For Si5SnC6 (P3m1), the strain along [11-20] under uniaxial stress is sought at which the volume per atom equals 11.179 Å³ to within 0.020 Å³. The calculations employ LDA and were run in VASP. It should be noted that results can be obtained only at -3, -1.5, 0, +1.5 and +3 %.

The initial run was made at 0 % and produced 11.064 Å³. Because stretching a crystal usually gives it more volume, a value that is too low indicates which side of the range to pursue. The run at +3 % was chosen on that basis and yields 11.285 Å³. On a straight-line estimate through the last two results, the target lies at about +1.6 %. The next run was therefore made at +1.5 %, the nearest possible setting, and gave 11.177 Å³. This lies within the tolerance of the target, and the search is concluded after three runs.